Selecting a crystal by density of states near the Fermi level among crystals of space group P-6m2

Question: which of the 12 crystals of space group P-6m2 has a density of states near the Fermi level of 0.363 states/eV per atom, within 0.030 states/eV per atom? The density of states near the Fermi level is calculated with PBE in SIESTA, one candidate at a time.

Earlier calculations give the following values of mean nearest-neighbour distance for the candidates.

| candidate | mean nearest-neighbour distance (Å) |
|---|---|
| Sc6BiSb | 3.17 |
| V6BiSb | 2.58 |
| ZnSnO2 | 2.25 |
| VCo2MoP4 | 2.31 |
| Ir3Mo | 2.72 |
| TaMoN2 | 2.22 |
| MgNi4Si | 2.36 |
| La2Ni2I | 2.87 |
| Ga2Cu3Ag3 | 2.73 |
| TiW2N3 | 2.17 |
| Ta2Nb3C5 | 2.27 |
| TiW2CN2 | 2.18 |

The choice is guided by earlier results for crystals of space group P-6m2, in which those with a larger mean nearest-neighbour distance mostly also have a higher density of states near the Fermi level.

For TaMoN2, the first candidate, the density of states near the Fermi level is 0.464 states/eV per atom. Too high, so a crystal with a smaller mean nearest-neighbour distance is next: TiW2N3, with mean nearest-neighbour distance 2.17 Å. It gives 0.374 states/eV per atom. This meets the target of 0.363 states/eV per atom, so the search ends with this crystal.